Which biaxial strain in the (001) plane gives PdPtSi2 (Pmc2_1) a volume per atom of 14.94 Å³, allowing 0.02 Å³? The answer comes from calculations with PBE, run in VASP. Runs can only be done at -3, -2, -1 and 0 %. Nothing in between is available.

Starting at 0 %, the calculation returns 15.22 Å³. The value so far is too high. Since stretching a crystal usually gives it more volume, the next run moves to -2 %, which gives 14.94 Å³. This meets the tolerance, which ends the search after two runs.